### NbIr6W (P-6m2): dependence of the uniaxial stress on strain along [0001] under uniaxial stress

The aim is to find the strain along [0001] under uniaxial stress at which the uniaxial stress of NbIr6W (P-6m2) equals -1.468 GPa to within 0.300 GPa. Calculations were performed with CHGNet 0.3.0 in the chgnet package. The computed settings are restricted to -2, -1, +1 and +2 %.

A first run was made at +2 %. It gives 2.874 GPa. Because more stretching needs more tensile stress and the present value is too high, setting +1 % was taken next. It gave 1.497 GPa. A straight line through the last two runs reaches the target at about -1.2 %. The nearest available setting is -1 %, which gives -1.556 GPa. This value lies within the tolerance of the target, and the search stops here.